What share of Hf replaced by Ti brings the density of states near the Fermi level of Hf (hcp) to 1.198 states/eV per atom, within 0.020 states/eV per atom? This was settled by calculations with PBEsol, using SIESTA 5.4.2. Before these calculations, the structures were relaxed with PBE. The answer has to be looked for among 0, 25, 50, 75 and 100 %, since runs are possible at these settings only.

The search was started at 100 %, where 1.244 states/eV per atom was obtained. Since the first run already used an extreme setting and its value came out too high, the search could only continue in one direction. The next run was made at 75 %, which gave 1.234 states/eV per atom. Going further in the same direction, a run at 50 % was made, giving 1.194 states/eV per atom. The tolerance is met by this value, so the search was concluded.